The question is at which thickness of a hydrogen-capped film with (10-10) faces the band gap of SiGe2Sn (P6_3mc) reaches 0.44 eV, within 0.04 eV. Calculations with PBE in VASP answer it. The crystal structures had been relaxed beforehand with PBEsol. Calculations are available only at 3.6, 7.1, 10.7 and 14.3 Å, so the answer must be chosen from these settings.

The first run, at 3.6 Å, gives 1.21 eV. A value above the target at the extreme first setting leaves only the settings on one side. Of these, 7.1 Å comes next and yields 0.75 eV. The change was in the right direction yet fell short, and 14.3 Å is tried next, with 0.32 eV as the result. Since the runs at 7.1 Å and 14.3 Å bracket the target, 10.7 Å is tried next and gives 0.45 eV. This meets the target of 0.44 eV within the tolerance, and no further runs are needed.

A complete list of the runs, in the order they were made, appears in the table below.

| thickness (Å) | band gap (eV) |
|---|---|
| 3.6 | 1.21 |
| 7.1 | 0.75 |
| 14.3 | 0.32 |
| 10.7 | 0.45 |